**Which pressure gives Mg2Ge (antifluorite) the maximum zone-centre phonon frequency without LO shift we want?**

I want the maximum zone-centre phonon frequency without LO shift of Mg2Ge (antifluorite) to come to 268.12 cm⁻¹, within 2.00 cm⁻¹, and I search for the pressure that achieves this with PBEsol calculations in VASP 6.6.1. Keep in mind that the calculations cover just 0, 1.5, 3 and 4.5 GPa. Values in between were not computed.

My first run, at 0 GPa, gives 253.98 cm⁻¹. My first run already used a setting at one end of the range, and its value came out too low. That leaves only settings on one side, so I try 3 GPa next. It gives 271.60 cm⁻¹. The target lies between the results at 0 GPa and 3 GPa, so I try 1.5 GPa, which lies between them. It gives 263.14 cm⁻¹. No setting reaches the target within the tolerance. The neighbouring settings 1.5 GPa and 3 GPa give results on either side of 268.12 cm⁻¹, but neither is close enough. The closest is 3 GPa, with 271.60 cm⁻¹. A straight line between the two results reaches 268.12 cm⁻¹ at about 2.4 GPa.